This section describes a search among 15 crystals of space group P3m1 for a Fermi velocity of 4.493 ×10⁵ m/s (tolerance 0.300 ×10⁵ m/s). Candidates were calculated sequentially with LAK in VASP. The crystal structures had previously been relaxed with r2SCAN.

The following table gives the known mean atomic mass for every candidate.

| candidate | mean atomic mass (u) |
|---|---|
| CoNiPt2 | 127 |
| NbGeSnC | 74 |
| CuAgSnBi | 125 |
| AlAuO2 | 64 |
| CoPtMo2 | 111 |
| GeSnPbC | 103 |
| TaAlCN | 58 |
| TiGeSnC | 63 |
| AlWCN | 59 |
| HfGeSnC | 95 |
| CoRuMo2 | 88 |
| AlCuO2 | 31 |
| CuPdSnBi | 124 |
| IrPbAsP | 126 |
| CuAuSnBi | 147 |

Earlier results for crystals of space group P3m1 show that those with a higher mean atomic mass mostly have a higher Fermi velocity, and this trend was used to guide the choice of candidates.

1. The first calculation, for CuAuSnBi, yields a Fermi velocity of 8.528 ×10⁵ m/s.
2. As the result exceeds the target, we turned to HfGeSnC, whose mean atomic mass is lower (95 u). The calculated value is 3.575 ×10⁵ m/s.
3. From the last two results, a linear estimate gives a mean atomic mass of approximately 105 u. Among the candidates not yet calculated, GeSnPbC (103 u) is nearest, and its value is 6.235 ×10⁵ m/s.

Although the rule guiding the search, combined with the results of three runs, indicates that the desired crystal should have a mean atomic mass of between 95 u and 103 u, none of the candidates still to be tried lies in that range, and the search therefore ends here. The value closest to the target of 4.493 ×10⁵ m/s was 3.575 ×10⁵ m/s, for HfGeSnC.